Calculations with PET-OMat-S+D3(BJ) in UPET search 9 point defects in crystals that contain yttrium for a defect formation energy of 4.447 eV, within 0.200 eV, one candidate at a time. Previous calculations fix the outward shift of the neighbours of every candidate. The table below gathers these results.

| candidate | crystal structure | defect | mean outward shift of neighbours (Å) |
|---|---|---|---|
| LaYO3 | P3m1 | Y-on-La antisite, +2% biaxial strain in the (0001) plane, cell of 30 atoms | -0.124 |
| YSc2In2N5 | R-3m | In-on-Sc antisite, cell of 30 atoms | 0.057 |
| YScIn2N4 | Pmmm | In vacancy, cell of 31 atoms | 0.136 |
| Y3ScIn2N6 | Pmmm | N vacancy (next to 4 In and 2 Y), cell of 23 atoms | 0.029 |
| Y6AlGaC2 | Fm-3m | Ga-on-Y antisite, cell of 30 atoms | -0.112 |
| YGa2InO6 | R3 | In-on-Y antisite, cell of 40 atoms | -0.046 |
| Y2Sc2AlN5 | R-3m | Sc-on-Y antisite, cell of 30 atoms | -0.083 |
| LaY3N4 | Cmmm | La vacancy, cell of 31 atoms | 0.154 |
| LaYAl2O6 | R32 | Y-on-La antisite, cell of 40 atoms | -0.104 |

The choice follows a trend from earlier results for point defects in crystals that contain yttrium: those with a larger outward shift of the neighbours mostly have a higher defect formation energy.

1. A calculation for the N vacancy in Y3ScIn2N6, the first candidate, yields 1.382 eV.
2. To raise the result, the next candidate is the La vacancy in LaY3N4, whose outward shift of the neighbours of 0.154 Å is larger. It gives 7.505 eV.
3. The value lies above the target, and the In-on-Sc antisite in YSc2In2N5, with a smaller outward shift of the neighbours of 0.057 Å, comes next. The calculation yields 4.532 eV.

This meets the target of 4.447 eV, so this crystal is the one sought.